We determine the pressure for which the density of TiCo (CsCl type) equals 7.00 g/cm³ within 0.02 g/cm³, and we do so by running PBEsol calculations in VASP 6.6.1. The calculations are possible at 0, 4, 8 and 12 GPa and at no other setting.

We begin with a run at 8 GPa, which gives 7.29 g/cm³.

The current value is too high, and pressure raises the density. The next setting is therefore 0 GPa. It returns 7.01 g/cm³. The search stops here, with two runs in total, because this value matches 7.00 g/cm³ closely enough.